## The biaxial strain in its plane required for a chosen ionisation energy in Al2SeS (single layer)

At which biaxial strain in its plane does the ionisation energy of Al2SeS (single layer) come to 6.097 eV, to within 0.008 eV? We answer this question with r2SCAN calculations in GPAW. Runs may be carried out at 0, +1, +2 and +3 %, and at no other settings.

The first run, at 0 %, gives 6.208 eV.

The first run was made at the extreme setting, and the value obtained is too high. Only settings on one side remain, so +1 % is taken next. It gives 6.152 eV.

A linear estimate from the last two results places the target near +2.0 %. We therefore run at +2 %, the nearest setting available, and obtain 6.093 eV.

The result is within the tolerance, so the target of 6.097 eV is met and no further runs are needed.